# Finding the pressure that gives Sr2ZrRuO6 (P4/mmm) the wanted volume per atom

For Sr2ZrRuO6 (P4/mmm), we look for the pressure at which the volume per atom comes to 13.47 Å³, allowing 0.06 Å³ either way. We use MACE-MPA-0 in MACE for each calculation. Only the settings 0, 4, 8 and 16 GPa can be used for the runs, so we have to pick from this list.

The calculation at 8 GPa comes first and gives 13.15 Å³. Our result is too low, so we need to move the setting. We know that pressure lowers the volume per atom. That points us to 0 GPa, which gives 13.78 Å³.

A linear estimate based on the last two runs points to about 3.9 GPa. At 4 GPa, the nearest available setting, the result is 13.45 Å³. Good, that lies within the tolerance of the target value. The search ends here.